The aim is to find the biaxial strain in the (0001) plane at which the band gap of AlBPN (P3m1) reaches 1.506 eV, within 0.030 eV. Calculations with G0W0@PBEsol in VASP 6.6.1 are used to answer this. Before these calculations, the structures were relaxed with a different method, PBEsol. The choice is limited to -3, -2, -1 and 0 %, because runs were possible only at these settings.

The first run, at -2 %, gives 1.704 eV.

The value is too high. Since a single run does not show the direction, a second run follows at -1 %, giving 1.902 eV.

The last two runs give a linear estimate of about -3.0 %. The nearest setting to this is -3 %, where the result is 1.499 eV.

The difference from the target is within the tolerance, and the search was complete after three runs.